Setting biaxial strain in the (110) plane to obtain a target band gap for Si3Ge (P-4m2)

Runs with PBE in FLEUR were made to find the biaxial strain in the (110) plane at which Si3Ge (P-4m2) had a band gap of 0.077 eV, within 0.030 eV. All structures used here had been relaxed beforehand with r2SCAN. Runs were possible only at the following settings: 0, +1.2, +2.4 and +3.6 %.

Starting at 0 %, the calculated value was 0.368 eV. A value that was too high came from the first run, which had used the setting at the end of the range. The search therefore continued with +2.4 % on the only side left, and this run gave 0.149 eV.

A straight line through the last two runs reached the target at about +3.2 %. The nearest setting available was +3.6 %, which gave 0.000 eV. The target of 0.077 eV fell between the results of +2.4 % and +3.6 %, two neighbouring settings, and neither result was within the tolerance. The search therefore ended without a match. Of the two, +2.4 % came closest, with 0.149 eV. Interpolating linearly between the two results gave an estimate of about +3.0 % for the target.

The table below lists every run described above, in the order in which it was carried out.

```
strain (%)  band gap (eV)
0                   0.368
2.4                 0.149
3.6                 0.000
```